Here the task is to find, among 11 films that contain aluminium, a crystal with an ionisation energy of 9.08 eV, within 0.07 eV. The ionisation energy is calculated in the unnamed plane-wave code with r2SCAN, candidate by candidate. Relaxation of the crystal structures had been done with PBEsol before the present calculations.

The band gap of every candidate is known from previous calculations and is collected in the following table.

| candidate | crystal structure | film | band gap (eV) |
|---|---|---|---|
| AlIn2Cu3O6(010) | C2/m | 14.2 Å | 0.48 |
| NbAlO4(010) | Pnc2 | 4.6 Å | 4.37 |
| AlGa4P2N3(11-20) | R3m | 5.1 Å | 1.20 |
| Al5As2P3(100) | Imm2 | 5.9 Å | 0.56 |
| Al2GaBSb2As2(010) | Cm | 10.0 Å | 0.88 |
| ScZnAlO4(11-20) | R3m | 6.4 Å | 3.75 |
| AlGaAg2As2I2(100) | C2 | 15.3 Å | 0.81 |
| AlBiO3(11-20) | R3c | 5.4 Å | 2.84 |
| AlAgS2(11-20) | P3m1 | 8.7 Å | 1.88 |
| Al4SbP3(11-20) | R3m | 8.0 Å | 1.10 |
| AlIn4Sb2P3(11-20) | R3m | 8.6 Å | 1.31 |

For films that contain aluminium, previous results indicate that the ionisation energy is mostly higher where the band gap is larger. The search uses this to select candidates.

AlGaAg2As2I2(100) is taken first, with a result of 5.02 eV.

Too low a result calls for a larger band gap. The choice falls on NbAlO4(010), whose band gap is 4.37 eV, and it gives 9.13 eV.

This crystal is therefore the one sought, and the search ends.